# Searching crystals of space group P-42_1m that contain oxygen for a given shear modulus

Among 11 crystals of space group P-42_1m that contain oxygen, we seek a shear modulus of 81 GPa, within 2 GPa. Each trial is one MACE-MPA-0 calculation in MACE. Below, volume per atom for each candidate, taken from earlier calculations.

| candidate | volume per atom (Å³) |
|---|---|
| TaNbO4 | 12.12 |
| HfNbO4 | 12.58 |
| MgBi2O6 | 13.82 |
| TiVO4 | 10.55 |
| Lu2Si3N4O3 | 11.59 |
| TiRuO4 | 10.82 |
| TiTaO4 | 11.49 |
| NbVO4 | 11.65 |
| SiGeO4 | 8.86 |
| TiNbO4 | 11.53 |
| ZrSiO4 | 10.45 |

Earlier results for crystals of space group P-42_1m that contain oxygen show that a larger volume per atom mostly goes with a lower shear modulus. This guides the choice.

Candidate 1 is SiGeO4, which gives 166 GPa. This is too high, so a crystal with a larger volume per atom comes next: TaNbO4, with a volume per atom of 12.12 Å³. It gives 74 GPa. Linear estimate from the last two results: a volume per atom of about 11.87 Å³. The closest remaining candidate is NbVO4, at 11.65 Å³. It gives 80 GPa. This is the one looked for. It agrees with 81 GPa within the tolerance.